Using Quantum ESPRESSO with HSE06, we search for the biaxial strain in the (10-10) plane at which the minimum direct gap of BeO (wurtzite) equals 9.18 eV to within 0.03 eV. The crystal structures used here had been relaxed beforehand with PBEsol. We are restricted here to a fixed set of settings, namely 0, +0.8, +1.6 and +2.4 %.

A first run at 0 % gives a value of 9.51 eV. Too high at the first, end-of-range setting. That leaves settings on one side only. The next, +1.6 %, gives 9.17 eV.

This is within the tolerance, so the search ends here. Between the runs, a value of exactly 9.18 eV would be expected at roughly +1.553 %.